## A target minimum direct gap among crystals that contain gallium

We look for a minimum direct gap of 3.071 eV, to within 0.200 eV, among 12 crystals that contain gallium, calculating the candidates one by one with HSE06 in the unnamed code. The geometries were not relaxed in this step, but earlier with LDA.

For every candidate we already know the mean atomic mass, given in the following table.

```
candidate     structure  mean atomic mass (u)
AlGa4In3Sb8         R3m                 101.5
GaAlN2               Cm                  31.2
Al2GaP3            P3m1                  36.1
Ga2In3As2P3        Imm2                  72.7
ScGaO3              R-3                  32.5
LiGaO2         P6_3/mmc                  27.2
AlGa4In3P8          R3m                  56.1
GaCuTeSe     I2_12_12_1                  85.0
YGa3N4            Pm-3m                  44.3
AlGa4In3As8         R3m                  78.1
NaGaO2             P3m1                  31.2
GaAlAs2           P-4m2                  61.6
```

Previous results for crystals that contain gallium point to a simple trend, in which those with a higher mean atomic mass mostly have a smaller minimum direct gap. The choice of candidates follows this trend.

The first candidate is GaCuTeSe, and its minimum direct gap comes out as 1.265 eV. The result is below the target, so we pick a crystal with a lower mean atomic mass. GaAlAs2, at 61.6 u, gives 2.094 eV. A straight line through the last two results puts the target at a mean atomic mass of about 34.0 u. Of the candidates left, ScGaO3 comes nearest (32.5 u), and it gives 6.466 eV. The straight line through the last two results meets the target at a mean atomic mass of about 55.1 u, so AlGa4In3P8, with 56.1 u, comes next. It gives 1.961 eV. From the last two results, a straight line reaches the target at a mean atomic mass of about 50.3 u. We take YGa3N4 (44.3 u), the nearest remaining candidate, and get 0.292 eV. The result for YGa3N4 moved away from the target, against the rule of thumb, so the mean atomic mass is not all that counts. We carry on with the search. To bring the result up, we choose Al2GaP3, whose mean atomic mass is lower at 36.1 u. The calculation gives 3.157 eV. So Al2GaP3 is the crystal we were looking for, with 3.157 eV, found after six runs.